Suppose we need the formation energy of YSc4N5 (Immm) to be −1.62 eV/atom, within 0.04 eV/atom. Calculations with PET-MAD-S 1.6 in UPET 0.3.1 tell us which share of Sc replaced by Al achieves this. Calculations are available only at the following settings: 0, 25, 50, 75 and 100 %.

At 100 %, the first run gives −1.36 eV/atom. Starting at the limit of the range, the first run gave too high a value. The remaining settings all lie on one side of it. Of these, 75 % comes next. Its run gives −1.48 eV/atom. A linear estimate from the last two points puts the target near 46 %, so we run at 50 %, the closest setting, and obtain −1.64 eV/atom. This is within the tolerance, so the search ends here after three runs.

Each run mentioned above appears in the table that follows, listed in the sequence in which it was made.

```
share replaced (%),formation energy (eV/atom)
100,-1.36
75,-1.48
50,-1.64
```